The task: find the pressure at which Ca2TiVO6 (P4/mmm) has a mean nearest-neighbour distance of 2.029 Å, to within 0.001 Å. Each run is a PBEsol calculation in the unnamed code. Keep in mind that runs can be done at 0, 1.5, 3, 4.5 and 6 GPa and nowhere in between.

A first run at 0 GPa gives 2.048 Å. So far the result is too high. We know that pressure usually brings the atoms closer together, so we move to 3 GPa and get 2.038 Å.

Draw a straight line through the last two results: it hits the target near 5.7 GPa. The nearest setting we can use is 6 GPa, and it gives 2.029 Å. This meets the target within the tolerance, and the search ends.